Finding the strain along [111] under uniaxial stress that gives SrTiO3 (cubic perovskite) a chosen density

For SrTiO3 (cubic perovskite), we search for the strain along [111] under uniaxial stress that brings the density to 5.084 g/cm³, allowing a deviation of 0.007 g/cm³. All runs use rigid-ion Morse in LAMMPS. Only the following settings are available for runs: -2.4, -1.2, 0, +1.2 and +2.4 %.

We begin at 0 % and obtain 5.048 g/cm³.

At this stage the value is too low. Physics helps with the next step: stretching a crystal usually lowers its density. We therefore choose -1.2 %, which gives 5.084 g/cm³. We have reached the target of 5.084 g/cm³ within the tolerance, which ends the search.